## Choosing the pressure for CdSnSeS (P4/mmm) to reach a set density

This search looks for the pressure that brings the density of CdSnSeS (P4/mmm) to 5.951 g/cm³, with a tolerance of 0.020 g/cm³, using PBE calculations run in VASP. Only the settings 0, 1, 2, 3 and 4 GPa were available for the runs.

At 2 GPa, the starting point, the result is 6.039 g/cm³. Because pressure raises the density, a result that is too high tells us which side of the range to try next. We therefore choose 0 GPa and obtain 5.843 g/cm³. A straight line through the last two runs reaches the target at about 1.1 GPa. The nearest available setting is 1 GPa, which gives 5.944 g/cm³. This is within the tolerance of the target, so the search ends here.

The table below lists all runs described above, in the order in which they were made.

<table>
<tr><th>pressure (GPa)</th><th>density (g/cm³)</th></tr>
<tr><td>2</td><td>6.039</td></tr>
<tr><td>0</td><td>5.843</td></tr>
<tr><td>1</td><td>5.944</td></tr>
</table>